The question was at which biaxial strain in its plane the band gap of AuBr (single layer) reached 2.030 eV, within 0.007 eV. We answered it with PBE calculations in CP2K. We could run the calculations at -1, 0, +1 and +2 % and at no other settings.

We started at 0 %. The result was 1.983 eV.

That was too low. One run did not show which way to go, so we tried -1 %. It gave 1.934 eV.

We drew a straight line through the last two results. It hit the target near +1.0 %. We ran the closest setting, +1 %, and got 2.030 eV.

That fell within the tolerance. No further run was needed.